The aim was to find the pressure at which the minimum direct gap of Mg3Zn2O5 (R-3m) came to 3.153 eV, within 0.010 eV. The runs used LAK in VASP. All crystal structures had been relaxed beforehand using PBE. Only a fixed set of settings was available for the simulations: 0, 2, 4 and 8 GPa.

Starting at 0 GPa, the calculation returned 3.125 eV.

The first run had used the setting at one end of the range, and its value came out too low. That left only settings on one side, so the next run used 2 GPa, which gave 3.198 eV.

The target of 3.153 eV lay between the results for 0 GPa and 2 GPa, two neighbouring settings, but neither came within the tolerance. The closer of the two was 0 GPa, at 3.125 eV. A straight line between the two results reached the target at about 0.8 GPa.